This search covers 11 crystals of space group Fm-3m and targets a Debye temperature of 584 K within 20 K. The Debye temperature is calculated for each candidate in turn, with r2SCAN in VASP 6.6.1. We start from the mean nearest-neighbour distance of the candidates, as found in earlier calculations.

| candidate | mean nearest-neighbour distance (Å) |
|---|---|
| Cs2PtCl6 | 2.6320 |
| K2PtCl6 | 2.5806 |
| Cs2SnCl6 | 2.7316 |
| Rb2TiCl6 | 2.6131 |
| Rb2ZrCl6 | 2.7231 |
| Ca6SnPbO2 | 2.6212 |
| Cs2ReCl6 | 2.6614 |
| Ba2YTaO6 | 2.2200 |
| K2TaNbO6 | 2.1636 |
| Cs2PtF6 | 2.2334 |
| Sr2TiSnO6 | 2.1345 |

In earlier results for crystals of space group Fm-3m, candidates with a larger mean nearest-neighbour distance were mostly those with a lower Debye temperature. This informs which one we try next.

K2TaNbO6 comes first, and its Debye temperature is 664 K. The value is above the target. The next candidate should have a larger mean nearest-neighbour distance. Cs2PtF6 has 2.2334 Å, and it gives 148 K. The result is below the target. Next is Ba2YTaO6, with a smaller mean nearest-neighbour distance of 2.2200 Å, giving 472 K. We stop the search after three runs. Our results indicate a mean nearest-neighbour distance in the range from 2.1636 Å to 2.2200 Å for the wanted crystal, aiming at 584 K. None of the candidates not yet tried falls within this window. K2TaNbO6's result, 664 K, came closest.